Which of 11 sulfur-doped crystals has a change in volume per atom of 1.99 %, within 0.20 %? The candidates were calculated one at a time with PBEsol in VASP to answer this.

Previous calculations supply the distance to the site's neighbours for all candidates, listed in the table that follows.

| candidate | crystal structure | defect | mean distance to neighbours (Å) |
|---|---|---|---|
| AlInAsP | R3m | S-doped, +3% biaxial strain in the (0001) plane, cell of 28 atoms | 2.598 |
| AlBN2 | Pm | S-doped, cell of 32 atoms | 1.956 |
| Al2GaN3 | Cmc2_1 | S-doped, cell of 36 atoms | 2.265 |
| Zr3O | R-3c | S-doped, cell of 32 atoms | 2.428 |
| MgCd5Te3Se3 | P3m1 | S-doped, cell of 36 atoms | 2.526 |
| Ca3SbN | Pm-3m | S-doped, cell of 35 atoms | 3.394 |
| AlN | P6_3/mmc | S-doped, cell of 48 atoms | 2.231 |
| ZrHfO4 | Pc | S-doped, cell of 24 atoms | 2.449 |
| GaIn3As4 | Amm2 | S-doped, cell of 32 atoms | 2.644 |
| RhB | NiAs type | S-doped, cell of 32 atoms | 2.276 |
| Sc2InN3 | Immm | S-doped, +2.4% biaxial strain in the (001) plane, cell of 30 atoms | 2.499 |

For sulfur-doped crystals, previous results indicate that the change in volume per atom is mostly smaller when the distance to the site's neighbours is larger, and the search made use of this.

The first candidate is S-doped MgCd5Te3Se3, whose change in volume per atom comes out as -1.91 %. Since the result lies below the target, the next candidate has a smaller distance to the site's neighbours. It is S-doped AlBN2, at 1.956 Å, and it gives 6.94 %. A linear estimate from the two latest results places the target near a distance to the site's neighbours of 2.275 Å, so S-doped RhB, whose distance to the site's neighbours of 2.276 Å is the closest among those remaining, is next. It gives 2.55 %. Being too high, the result leads to S-doped Zr3O, a candidate with a larger distance to the site's neighbours of 2.428 Å. Its calculation gives 2.52 %. To bring the value down, the search moves to a larger distance to the site's neighbours and takes S-doped Sc2InN3 (2.499 Å), which gives 1.87 %. This is the crystal the search was looking for, so no further candidates were examined.